## Searching crystals of space group I4/mmm for a target formation energy

This section identifies which of 13 crystals of space group I4/mmm has a formation energy of -0.59 eV/atom, within 0.08 eV/atom. We calculated candidates one by one with r2SCAN in the unnamed code.

The table lists the mean atomic mass of each candidate, which was already known.

```
candidate	mean atomic mass (u)
V7Ni	51.91
Ag3Pt	129.67
TiGa3	64.26
LaNi2Si2	62.49
NbW8	173.74
ScPd7As2	93.97
ZrCu2Si2	54.90
ZrTi3N4	36.36
Sc3GaN4	32.58
Sr2VO4	41.45
Ru2Ge3	84.01
KNi2Se2	62.89
NaZn2Ge2	59.80
```

Earlier results for crystals of space group I4/mmm show that those with a higher mean atomic mass mostly have a higher formation energy. We used this to guide the choice.

1. NbW8 was calculated first. It gives -0.03 eV/atom.
2. The result exceeds the target. ScPd7As2, with its lower mean atomic mass of 93.97 u, gives -0.62 eV/atom.

It is therefore the crystal we were looking for. The search took two runs.